Which strain along [001] under uniaxial stress gives Mg2AsP7 (P1) the wanted mean nearest-neighbour distance

For Mg2AsP7 (P1), the strain along [001] under uniaxial stress is varied until the mean nearest-neighbour distance comes within 0.0004 Å of 2.2707 Å. All runs use r2SCAN in VASP. The choice of setting is limited to -3, -2, -1 and 0 %.

The first calculation is done at -3 %. It gives 2.2680 Å. The value so far is too low. It is known that stretching a crystal usually moves its atoms apart. The next setting is therefore -1 %. It gives 2.2738 Å. A linear estimate from the last two runs puts the target near -2.1 %. The run is made at -2 %, the closest available setting. The result is 2.2709 Å. This lies close enough to the target of 2.2707 Å. The search stops after three runs.